The goal is to find which of 14 crystals that contain nitrogen has an electron–phonon coupling constant of 0.38, within 0.02. The electron–phonon coupling constant is calculated with r2SCAN in the unnamed code, one candidate at a time. For each candidate, the Drude plasma energy is already known from earlier work. The table shows these values.

```
candidate  structure  Drude plasma energy (eV)
Zr2HfN3        P-3m1                     8.238
Zr2CN         P4/mmm                     6.177
HfNbN2          Pmm2                     4.056
TaN            P-62m                     3.252
WMoN             R3m                     4.544
Ti3N2           R-3m                     2.751
HfTiN2         P-6m2                     4.194
ScZrN2          R-3m                     6.525
Ti2RuMoN2       Imm2                     3.290
NbW2CN2         Amm2                     4.382
TiTaN2         P-6m2                     4.344
Ti2SiN           R3m                     4.812
LaZrN2          R-3m                     5.381
ZrN        rock salt                     8.908
```

Earlier results for crystals that contain nitrogen show a trend. Those with a higher Drude plasma energy mostly have a larger electron–phonon coupling constant. We use this to guide the choice.

1. The search begins with TiTaN2. Its electron–phonon coupling constant is 0.60.
2. This result is too high. So the next candidate should have a lower Drude plasma energy. I chose Ti3N2, with a Drude plasma energy of 2.751 eV. It gives 0.33.
3. A straight line through the last two results puts the target at a Drude plasma energy of about 3.046 eV. Of the remaining candidates, TaN comes nearest, with 3.252 eV. It gives 0.11.
4. The result for TaN is further from the target than before. The rule of thumb predicted the opposite. So the Drude plasma energy does not explain everything. The search continues from here. Since the value is too low, the search moves to a higher Drude plasma energy. The next candidate is HfTiN2, with 4.194 eV. It gives 0.42.
5. Following a linear estimate, the target should lie at a Drude plasma energy of about 4.072 eV. No remaining crystal is closer to this than HfNbN2, at 4.056 eV. Its result is 0.57.
6. The result for HfNbN2 moved away from the target, against the rule of thumb. So the Drude plasma energy is not all that counts. The search continues. Since the value is too high, the search moves to a lower Drude plasma energy. The next candidate is Ti2RuMoN2, with 3.290 eV. It gives 0.38.

The result lies within the tolerance. This crystal is the answer, found after six runs.